## Selecting a crystal by surface energy from films that contain magnesium

This section looks among 13 films that contain magnesium for one whose surface energy lies within 0.040 J/m² of 1.021 J/m². Each candidate was calculated in turn with PBE in VASP 6.6.1.

I list below the mean nearest-neighbour distance of the candidates, as known from earlier calculations.

\begin{tabular}{lrrr}
\hline
candidate & crystal structure & film & mean nearest-neighbour distance (Å) \\
\hline
Mg2SO(110) & P4/mmm & 4.9 Å & 2.201 \\
MgHfN2(110) & I-42d & 5.1 Å & 2.004 \\
Mg3ZnO4(11-20) & P3m1 & 8.2 Å & 1.943 \\
MgAlAg2(110) & Heusler & 6.9 Å & 2.798 \\
MgTe(10-10) & wurtzite & 12.0 Å & 2.762 \\
SrMg2N2(11-20) & P-3m1 & 5.5 Å & 2.203 \\
MgMnS2(010) & Cm & 5.5 Å & 2.393 \\
La2MgTiO6(010) & P2\_1/c & 8.5 Å & 2.036 \\
MgZnO2(100) & Pmn2\_1 & 5.0 Å & 1.922 \\
Mg2Cd(001) & Cmcm & 10.1 Å & 3.082 \\
Mg3P2(111) & Pn-3m & 7.0 Å & 2.525 \\
CaMg2Sb2(0001) & P-3m1 & 7.6 Å & 2.885 \\
MgZn3O4(010) & Cm & 4.9 Å & 1.920 \\
\hline
\end{tabular}

Among films that contain magnesium, a larger mean nearest-neighbour distance has mostly gone with a lower surface energy in earlier results. This guided the choice of candidates.

A first calculation for Mg3ZnO4(11-20) gave 1.207 J/m². This is too high, so I turned to a crystal with a larger mean nearest-neighbour distance: La2MgTiO6(010), whose mean nearest-neighbour distance is 2.036 Å. It gave 0.995 J/m². That places the crystal within the tolerance, and the search among the candidates ended there.